The question is which of 13 crystals that contain titanium has a density of states near the Fermi level of 1.57 states/eV per atom. A tolerance of 0.03 states/eV per atom is allowed. Each candidate is calculated one at a time with PBE in Quantum ESPRESSO.

From earlier calculations we have the following mean nearest-neighbour distances.

```
candidate          mean nearest-neighbour distance (Å)
Ti3WSi4 (Pmm2)                                    2.63
TiVSi2 (Cmmm)                                     2.52
Ti2NbN3 (I4/mmm)                                  2.11
LaYTi2O6 (P4/mmm)                                 2.11
Ti3Nb (Amm2)                                      2.83
HfTiBN (R3m)                                      2.24
Ti2ZnPd (P4mm)                                    2.70
HfTi2NbN4 (P2/m)                                  2.17
TiNi2Au (Heusler)                                 2.61
Ti2RuBiO6 (R3)                                    2.03
LaTiO3 (R-3)                                      2.13
Ti3CoSi3Ge (Pm)                                   2.46
TiOs (CsCl type)                                  2.68
```

Among crystals that contain titanium, a larger mean nearest-neighbour distance mostly goes with a higher density of states near the Fermi level. Earlier results show this. We use it to pick the next candidate.

1. The first candidate is TiVSi2. Its density of states near the Fermi level comes out as 0.65 states/eV per atom.
2. This is too low. So a crystal with a larger mean nearest-neighbour distance comes next. That is Ti2ZnPd, with a mean nearest-neighbour distance of 2.70 Å. It gives 0.68 states/eV per atom.
3. The value falls short of the target. We pick a larger mean nearest-neighbour distance. Ti3Nb has 2.83 Å and yields 1.57 states/eV per atom.

This crystal is the one we were looking for. The search ends.